**Candidates from films that contain molybdenum with a required ionisation energy**

Among 14 films that contain molybdenum, one with an ionisation energy of 4.0 eV (tolerance 0.2 eV) is sought. Candidates are calculated one after the other with r2SCAN in VASP 6.6.1.

The following table lists the band gap of each candidate, taken from earlier calculations.

\begin{tabular}{lrrr}
\hline
candidate & crystal structure & film & band gap (eV) \\
\hline
KAlMo2O8(10-10) & P-3m1 & 4.9 Å & 0.530 \\
NaMoF6(001) & Fm-3m & 8.3 Å & 0.548 \\
BaMoS4(001) & I4\_1/a & 16.2 Å & 1.403 \\
BaMo3Te3(0001) & P6\_3/m & 4.6 Å & 1.131 \\
Ba2CaMoO6(110) & Fm-3m & 11.8 Å & 2.385 \\
NaMoO3F(010) & P2\_1/m & 7.4 Å & 3.565 \\
ReMoTe2S2(110) & Imm2 & 10.0 Å & 0.221 \\
MoO2(001) & Fd-3m & 8.1 Å & 0.257 \\
MoPbO4(001) & I4\_1/a & 9.0 Å & 2.850 \\
ZnMoN2(11-20) & P6\_3/mmc & 5.8 Å & 0.232 \\
CaMoO4(001) & I4\_1/a & 11.3 Å & 3.710 \\
MoBiF6(10-10) & R-3 & 4.9 Å & 1.951 \\
MgMoN2(11-20) & P6\_3/mmc & 7.2 Å & 0.224 \\
Cs2TlMoF6(110) & Fm-3m & 13.5 Å & 1.740 \\
\hline
\end{tabular}

Among films that contain molybdenum, a larger band gap has mostly gone together with a higher ionisation energy in earlier results. The search uses this as a guide.

The first candidate is BaMoS4(001), and its ionisation energy comes out as 6.0 eV. That is above the target, so we choose MgMoN2(11-20), whose band gap of 0.224 eV is smaller. It gives 3.7 eV. A straight line through the last two results places the target at a band gap of about 0.378 eV. The closest remaining candidate is MoO2(001) (0.257 eV), which gives 4.4 eV. To bring the value down, we go to a smaller band gap. The candidate ZnMoN2(11-20), at 0.232 eV, gives 4.0 eV. This is the crystal that was looked for, so the search ends here.